This section determines the shear strain between [001] and [110] that brings the mean nearest-neighbour distance of AlRu (CsCl type) to 2.5470 Å within 0.0030 Å. The calculations use r2SCAN in the unnamed plane-wave code. The setting must come from the list 0, +1.5, +3 and +4.5 %, as these are the only values at which a run is possible.

We start the search at 0 %, which gives 2.5823 Å.

An extreme setting starts the search, and its result exceeds the target. This leaves candidates on one side only. Among them, +3 % comes next and gives 2.5458 Å.

With this value inside the tolerance, the search stops. It takes two runs in all.

An interpolation between the runs puts the exact value of 2.5470 Å near +2.90 %.